Which of 11 crystals of two elements has a volume per atom of 17.38 Å³, within 0.70 Å³? The volume per atom is calculated for one candidate at a time with PBEsol+D4 in VASP. Each candidate's mean atomic mass is already known. The table below lists these values.

| candidate | mean atomic mass (u) |
|---|---|
| TaSi2 (P6_222) | 79.0 |
| MoTe2 (P6_3/mmc) | 117.0 |
| BN (R3m) | 12.4 |
| MgB2 (cubic Laves) | 15.3 |
| NbAs (I4_1md) | 83.9 |
| PbO2 (fluorite) | 79.7 |
| BAs (P4/mmm) | 42.9 |
| SnTe (CsCl type) | 123.2 |
| Ti3Al (Fm-3m) | 42.6 |
| HgTe (zinc blende) | 164.1 |
| TiO2 (C2/m) | 26.6 |

Earlier results for crystals of two elements show that those with a higher mean atomic mass mostly have a larger volume per atom. The next candidate is chosen with this in mind.

1. For the first candidate, HgTe, the calculation gives 33.82 Å³.
2. Because the value is too high, the search turns to TaSi2, which has a lower mean atomic mass (79.0 u). The calculation gives 14.13 Å³.
3. The last two results, joined by a straight line, meet the target at a mean atomic mass of about 93.0 u. Of the remaining crystals, NbAs (83.9 u) is closest. It gives 16.94 Å³.

The search is complete after three runs, because this crystal matches the target within the tolerance.